**Search over biaxial strain in the (001) plane for a chosen band gap of GeO2 (rutile)**

Search over biaxial strain in the (001) plane for GeO2 (rutile): the band gap should come to 1.40 eV within 0.01 eV. Calculations: PBE, SIESTA 5.4.2. Geometry relaxation was done separately, with PBEsol. Only the settings -0.5, 0, +0.5 and +1 % are open for runs.

Starting at 0 %, the result is 1.44 eV. Above target. To find the direction, a second run at +0.5 %: 1.39 eV. That lies close enough to the target of 1.40 eV, and the search stops here after two runs.